# Finding a target volume per atom within crystals of space group P4/mmm

We search 11 crystals of space group P4/mmm for one with a volume per atom of 25.99 Å³ to within 0.70 Å³. Candidates are calculated one after another using PBE in VASP. The table below lists the known mean atomic mass of every candidate.

```
candidate  mean atomic mass (u)
NbCl                         64
Ru2C                         71
HfBiBr2                     137
SrZr2O3                      53
CsGa                        101
AgBi                        158
Sn2TeSe                     111
TiRu4Ge                      87
Na2F                         22
Al4CoNi3                     43
GaSeF                        56
```

For crystals of space group P4/mmm, earlier results indicate that the volume per atom is mostly larger when the mean atomic mass is higher. The search makes use of this.

The first candidate is GaSeF, with a volume per atom of 22.01 Å³. The result lies below the target. Moving to a higher mean atomic mass, we calculate Ru2C (mean atomic mass 71 u) and find 11.69 Å³. With Ru2C, the value moves away from the target rather than toward it, showing that the mean atomic mass is not the only factor. The search goes on. With the result below the target, we continue with HfBiBr2, whose mean atomic mass is higher at 137 u. It gives 26.28 Å³. No further crystals need to be examined, since this one meets the target within the tolerance.